This example asks at which biaxial strain in the (010) plane the mean nearest-neighbour distance of TaNbP2 (Imm2) equals 2.536 Å, to within 0.002 Å. We answer it by calculations in VASP with PBE. Calculations are available only at the following settings: -2.4, -1.2, 0, +1.2 and +2.4 %.

Our starting point is −2.4 %, which gives 2.512 Å. The value so far is too low. Since stretching a crystal usually moves its atoms apart, the next setting should lie on the side this indicates, so we try −1.2 %. It gives 2.523 Å. Taking the last two runs and joining them with a straight line, we expect the target at roughly +0.2 %. The closest available setting, 0 %, gives 2.536 Å. The result lies within the tolerance, so no further runs are needed.